We determine the strain along [110] under uniaxial stress at which the maximum zone-centre phonon frequency without LO shift of GeO2 (rutile) reaches 880.3 cm⁻¹ to within 2.0 cm⁻¹, using r2SCAN calculations in the unnamed code. Runs are available exclusively at -2, -1, 0, +1 and +2 %, and no intermediate settings were examined.

Starting at 0 %, we obtain 855.1 cm⁻¹. The value is too low. Since one run alone does not show which way to proceed, a further run is made at +1 %, which yields 845.1 cm⁻¹.

A straight line through the last two runs reaches the target at approximately -2.5 %. The nearest available setting, -2 %, gives 880.9 cm⁻¹. This value meets the target within the tolerance, and no further calculations are required.